At which pressure does the band gap of MgS (rock salt) reach 2.60 eV, within 0.01 eV? Calculations with LDA in the unnamed code can answer this. Runs were possible at a fixed set of settings only. These were -2, -1, 0, 0.9, 2.1, 4.5, 9, 15, 22.5 and 30 GPa.

We start at 0 GPa. The result is 2.65 eV. That is too high. One run does not show which way to go, so we try 4.5 GPa. It gives 2.75 eV.

A straight line through the last two runs hits the target at about -2.25 GPa. The nearest available setting is -2 GPa. It gives 2.60 eV. That meets the target of 2.60 eV, so the search is over.